# A search over the pressure for a chosen lattice parameter a of GaAlN2 (P3m1)

The question here is which pressure brings the lattice parameter a of GaAlN2 (P3m1) to 3.109 Å within 0.003 Å, and we address it with PET-OMAD-S in UPET. Because the runs could be performed only at 0, 3, 6, 9 and 12 GPa, the search for the wanted value is restricted to these settings.

Starting at 0 GPa, the calculation returns 3.148 Å. The value so far was too high. Because pressure usually shortens the lattice parameters, the next run used 6 GPa, which gave 3.117 Å. The direction was right, the distance not yet sufficient, so the next run at 9 GPa gives 3.103 Å. Between 6 GPa and 9 GPa, two neighbouring settings, the result crosses 3.109 Å, but neither value is close enough to count. The best available is 9 GPa, which gives 3.103 Å. Interpolating linearly between the two suggests that the target would be met at about 7.7 GPa.